**Finding the biaxial strain in the (0001) plane at which AlCuO2 (R-3m) has the desired mean nearest-neighbour distance**

Calculations with PBE, run in VASP 6.6.1, are used to find the biaxial strain in the (0001) plane that gives AlCuO2 (R-3m) a mean nearest-neighbour distance of 1.8974 Å within 0.0004 Å. Only the settings -2.4, -1.2, 0, +1.2 and +2.4 % are available for runs.

The initial run at 0 % gives a value of 1.8946 Å. It is known that stretching a crystal usually moves its atoms apart. With the current value too low, this points to +2.4 % as the next setting, which gives 1.8986 Å.

By a linear estimate from the last two runs, the target lies near +1.7 %. The closest available setting, +1.2 %, gives 1.8966 Å. No setting meets the tolerance. The target of 1.8974 Å lies between the results for +1.2 % and +2.4 %, which are neighbouring settings, but neither result is close enough. The closer of the two is +1.2 %, with 1.8966 Å. A straight line between the two results reaches the target at about +1.7 %.